Locating a crystal with a given substitution energy among point defects in crystals that contain bromine

Among 8 point defects in crystals that contain bromine, which one has a substitution energy of −1.124 eV, to within 0.100 eV? Each candidate is calculated in turn with PBEsol, using the unnamed code. The following table gives the distance to the site's neighbours for each candidate, as found in earlier calculations.

```
candidate      crystal structure                      defect  mean distance to neighbours (Å)
Cs2PtIBr3                   Amm2   S-doped, cell of 28 atoms                             2.21
Ac2BrClO2                   P4mm  Se-doped, cell of 24 atoms                             3.61
Cd2AsBr                     P3m1  Sb-doped, cell of 36 atoms                             2.62
K2BrClO6                     R3m   I-doped, cell of 40 atoms                             1.83
Cs3Rb3IBr2Cl3               Cmm2   S-doped, cell of 36 atoms                             3.81
KZn2BBr2O3                   R32  Cd-doped, cell of 63 atoms                             2.16
Cs3RbI2Br2                  R-3m  Te-doped, cell of 32 atoms                             3.81
K2AuBr4                   P4/mmm  Rb-doped, cell of 28 atoms                             3.45
```

Earlier results for point defects in crystals that contain bromine show that those with a larger distance to the site's neighbours mostly have a higher substitution energy, and we use this to guide the choice.

The search begins with S-doped Cs3Rb3IBr2Cl3, for which the result is 3.084 eV. The result is above the target, so we move to a crystal with a smaller distance to the site's neighbours. We choose I-doped K2BrClO6 (1.83 Å), which gives −1.157 eV. That is within the tolerance, so the search ends here after two runs.